Thickness of a film with (001) faces that gives NaF (rock salt) the wanted band gap

This run series determines the thickness of a film with (001) faces at which the band gap of NaF (rock salt) reaches 5.714 eV, within 0.005 eV. Each run is a revPBE+D3(BJ) calculation in VASP 6.6.1. Runs are possible only at the following settings: 6.9, 9.3, 11.6 and 13.9 Å.

The search starts at 9.3 Å. The result is 5.679 eV.
This value is too low. A single run does not show which direction raises it. A second run is therefore made at 6.9 Å. It gives 5.614 eV.
The last step increased the distance to the target. The next setting, 11.6 Å, lies on the other side. The calculation gives 5.702 eV.
More change in the same direction is needed. The next run uses 13.9 Å. It yields 5.715 eV.
This meets the tolerance. The workflow ends the search.